# Crystals of space group I4mm that contain oxygen: search by minimum direct gap

We search 11 crystals of space group I4mm that contain oxygen for a minimum direct gap of 2.587 eV within 0.070 eV, running PBE in SIESTA for one candidate after another. The volume per atom of each candidate is known from earlier calculations:

\begin{tabular}{lr}
\hline
candidate & volume per atom (Å³) \\
\hline
BaLaScO4 & 15.72 \\
ZrHfPb3O7 & 15.56 \\
HfWO5 & 19.48 \\
ZrTiPb2O6 & 13.89 \\
KNa2AgO2 & 19.20 \\
SrLaScO4 & 14.90 \\
TiWO5 & 17.80 \\
ZrWO5 & 19.98 \\
WGeO5 & 16.79 \\
BaSrTi2O6 & 12.85 \\
LaScPbO4 & 15.21 \\
\hline
\end{tabular}

For crystals of space group I4mm that contain oxygen, earlier results link a larger volume per atom to a smaller minimum direct gap in most cases. This trend guides which candidate is tried next.

The first candidate is ZrHfPb3O7, with a minimum direct gap of 1.997 eV.

Too low. The next candidate, ZrTiPb2O6, has a smaller volume per atom of 13.89 Å³ and gives 2.608 eV.

This is the crystal the search was looking for.